Goal: a lattice parameter a of 3.6978 Å for SrZrAl2O6 (P4/mmm), within 0.0030 Å, by choosing the pressure. Method: SevenNet-0, run in SevenNet. Runs are available only at 0, 3, 6 and 9 GPa.

The first run, at 0 GPa, gives 3.7322 Å. So far the value is too high. We know that pressure usually shortens the lattice parameters. The search therefore moves to 6 GPa. The result is 3.6981 Å. The result is close enough to 3.6978 Å. The search is complete after two runs.